The strain along [11-20] under uniaxial stress at which BN (wurtzite) attains a prescribed mean nearest-neighbour distance

The question is at which strain along [11-20] under uniaxial stress the mean nearest-neighbour distance of BN (wurtzite) reaches 1.538 Å, within 0.002 Å. It is answered by calculations with PET-OMAD-S in UPET 0.3.1. At settings other than -3, -2, -1 and 0 %, no runs could be done.

Starting at 0 %, one obtains 1.559 Å. The current result is too high, and stretching a crystal usually moves its atoms apart. This fixes the side on which the next setting is chosen. At −1 % the calculation gives 1.550 Å. Drawing a straight line through the two most recent results gives an estimate of about −2.3 %. At the nearest available setting, −2 %, the value is 1.543 Å. A straight line fitted through the two latest points meets the target near −2.7 %. The closest setting available, −3 %, yields 1.535 Å. Between the adjacent settings −3 % and −2 % the result passes the target of 1.538 Å without either value lying within the tolerance. The nearest result is that of −3 %, 1.535 Å. Interpolating linearly, the target would be reached at about −2.6 %.